Setting the volume per atom of CdHgTeS (P3m1) by biaxial strain in the (0001) plane

This search uses PBEsol in Quantum ESPRESSO to find out at which biaxial strain in the (0001) plane the volume per atom of CdHgTeS (P3m1) comes to 30.289 Å³, within 0.040 Å³. For this, the options are -0.8, 0, +0.8 and +1.6 %, with nothing outside that list.

We start at +0.8 %, which gives 30.005 Å³. The value so far is too low. Since stretching a crystal usually gives it more volume, the next run uses +1.6 %, which gives 30.283 Å³. This is close enough to 30.289 Å³, and the search ends.